### Finding a crystal with a set formation energy among crystals of space group Cm

Target: a formation energy of −0.18 eV/atom, with a tolerance of 0.04 eV/atom. Candidates: 11 crystals of space group Cm. Each is calculated in turn with PBEsol in VASP 6.6.1. For each candidate, the volume per atom from earlier calculations is listed here.

| candidate | volume per atom (Å³) |
|---|---|
| AlGa5P6 | 20.14 |
| Zn2SeS | 20.79 |
| Ta2Nb2Sb3As4P | 19.05 |
| Zr3NbWMoN6 | 11.18 |
| Hg5SeS4 | 26.18 |
| La2SiGeO7 | 15.19 |
| Ga5SbAs2P4 | 21.95 |
| AlGa4InP6 | 20.98 |
| AlGa2InP4 | 21.44 |
| TiCrCN | 8.97 |
| In5BP3N3 | 17.96 |

We choose candidates with one rule in mind: in earlier results for crystals of space group Cm, those with a larger volume per atom mostly had a higher formation energy.

First up is Zn2SeS, which gives −0.73 eV/atom.

That's too low, so next is a crystal with a larger volume per atom: Hg5SeS4, at 26.18 Å³. It gives −0.18 eV/atom.

The result is close enough to −0.18 eV/atom, so we have found the crystal we were after.